Screening crystals that contain niobium for a chosen shear modulus

The target is a shear modulus of 62 GPa, within 5 GPa. The candidates are 11 crystals that contain niobium. Each run uses PET-OMAD-S in UPET 0.3.1 on one candidate.

The formation energy of each candidate is known from earlier calculations. The table lists these values.

\begin{tabular}{lrr}
\hline
candidate & structure & formation energy (eV/atom) \\
\hline
NbRhSi & half-Heusler & -0.6803 \\
Nb3MoSi8 & P2/m & -0.5644 \\
Hf3NbC4 & Pm-3m & -0.9424 \\
HfTa2Nb2C5 & Cm & -0.7546 \\
Ta2NbC3 & C2/m & -0.6740 \\
Nb2Ge2SnC & I-4m2 & 0.2347 \\
NbWAsP3 & Cm & -0.5565 \\
ZrTaNbSi6 & P2 & -0.6209 \\
TaNb2Ru3 & P4/mmm & -0.2237 \\
NbSiGeC & P3m1 & 0.1431 \\
NbIr3 & Cu3Au type & -0.6049 \\
\hline
\end{tabular}

The choice of candidates is guided by earlier results. For crystals that contain niobium, those with a higher formation energy mostly have a lower shear modulus. Nb2Ge2SnC is calculated first. It gives 20 GPa. This result is too low. A crystal with a lower formation energy is therefore next. This is TaNb2Ru3, with a formation energy of -0.2237 eV/atom. It gives 61 GPa. The tolerance is met. The search ends after two runs.